The task is to find which of 11 crystals of space group P4mm has a band gap of 4.32 eV, within 0.09 eV. The band gap is calculated for one candidate at a time, with PBE in Quantum ESPRESSO. For each candidate, the volume per atom is known from previous calculations. The table collects these values.

| candidate | volume per atom (Å³) |
|---|---|
| CoRuSi2 | 12.37 |
| Ba2IBrF2 | 28.73 |
| AlCoNiPt | 12.64 |
| FeCu3Sb2 | 16.48 |
| ZrHfPb2O6 | 14.79 |
| SrCaNb2O6 | 13.33 |
| KTaSO2 | 18.86 |
| Cu3Se2 | 17.13 |
| KVSO2 | 17.22 |
| KNbSO2 | 18.95 |
| LaY7H8O8 | 12.98 |

Among crystals of space group P4mm, a larger volume per atom mostly goes with a larger band gap. Earlier results show this. The choice of candidate follows from it.

The opening candidate is KTaSO2, with a result of 2.29 eV. This lies below the target. The search moves to a larger volume per atom. The candidate is Ba2IBrF2 (28.73 Å³), and it gives 4.38 eV. Ba2IBrF2 reaches the target of 4.32 eV with 4.38 eV. That took two runs.